**Search among crystals that contain boron for a target shear modulus**

Calculations with PET-OMat-S in UPET are run on 9 crystals that contain boron, one after the other, until one has a shear modulus of 124.1 GPa within 5.0 GPa. Earlier calculations provide the formation energy for all candidates. They are listed here.

| candidate | formation energy (eV/atom) |
|---|---|
| Mn5Fe5Si2B4 (Cm) | -0.41 |
| Li3Nb2Ir3B (R3m) | -0.17 |
| ScAlB4 (Pmmm) | -0.46 |
| GaIn2B2P5 (R3m) | 0.04 |
| Al2InBAs4 (P3m1) | -0.09 |
| Zr6SiSnB (P-6) | -0.54 |
| MgFe2B2 (I4/mmm) | -0.17 |
| VMnB8 (P2/m) | -0.28 |
| ScTaB2 (Pmn2_1) | -0.65 |

Earlier results for crystals that contain boron show that those with a higher formation energy mostly have a lower shear modulus. This guides the choice.

ScAlB4 is calculated first. The shear modulus is 141.1 GPa. The result exceeds the target. We move to Mn5Fe5Si2B4, with a higher formation energy of -0.41 eV/atom, and get 123.0 GPa. This crystal is the one that was looked for.